This search looks for the strain along [010] under uniaxial stress at which the volume per atom of ZnCd3Te2Se2 (Cmm2) comes to 29.52 Å³, within 0.01 Å³, using Stillinger-Weber in LAMMPS. The search is limited to the settings -0.75, 0, +0.75 and +1.5 %.

A first run at 0 % returns 29.33 Å³. The current result is too low, and stretching a crystal usually gives it more volume. The next run therefore uses +0.75 % and yields 29.43 Å³.

A linear estimate from the last two runs puts the target near +1.42 %. We run at +1.5 %, the closest available setting, and obtain 29.52 Å³. With the result inside the tolerance around the target of 29.52 Å³, the search finishes after three runs.